We run VASP 6.6.1 with PBEsol on Cs2BrCl (P4/mmm) and change the biaxial strain in the (001) plane until the in-plane stress lands on 0.7 GPa, within 0.1 GPa. The runs are limited to -3, -1.5, +1.5 and +3 %, and nothing in between.

At −1.5 %, our first calculation gives −0.6 GPa. Right now we are too low. Here the physics helps: more stretching needs more tensile stress. That points us to +1.5 %, which gives 0.5 GPa. Good direction, too short a step. We go further, to +3 %, and get 1.0 GPa. We end up stuck between +1.5 % and +3 %. They are neighbours, and 0.7 GPa lies between their results, yet neither is within the tolerance. +1.5 % comes closest with 0.5 GPa. A straight line between the two puts the target at roughly +2.1 %.